Which of 11 crystals that contain beryllium has a band gap of 5.248 eV, within 0.200 eV? We calculated the band gap with HSE03 in VASP, one candidate at a time. The crystal structures had previously been relaxed with PBEsol. For all candidates, the mean atomic mass is known in advance, as listed below.

| candidate | mean atomic mass (u) |
|---|---|
| ZnBe6CdO8 (Imm2) | 22.49 |
| BeWO4 (F-43m) | 42.81 |
| BaBeS2 (P3m1) | 52.62 |
| BeSnS2 (P-4m2) | 47.96 |
| BaBeTe2 (P3m1) | 100.39 |
| Be3CdO4 (Amm2) | 25.43 |
| ZnBeS2 (P-4m2) | 34.63 |
| ZnBeSe2 (P3m1) | 58.08 |
| BeSO4 (I-4) | 17.51 |
| ZnBe3O4 (Amm2) | 19.55 |
| BeAuSb (P6_3mc) | 109.25 |

For crystals that contain beryllium, earlier results indicate that the band gap is mostly smaller where the mean atomic mass is higher. The search made use of this relation. We began with BeSnS2, for which the band gap is 0.000 eV. The value lies below the target. The next candidate, BeSO4, has a lower mean atomic mass of 17.51 u and gives 8.702 eV. Fitting a straight line to the last two points, the target corresponds to a mean atomic mass near 29.60 u. Be3CdO4, at 25.43 u, is the nearest candidate left and yields 3.675 eV. Linear estimation from the two most recent results points to a mean atomic mass of about 22.95 u. Among the remaining crystals, ZnBe6CdO8, with 22.49 u, is closest and gave 4.346 eV. As the result falls short of the target, we turned to a crystal with a lower mean atomic mass, namely ZnBe3O4 (19.55 u), which yields 5.246 eV. The result lies within the tolerance, and this crystal is therefore the one sought.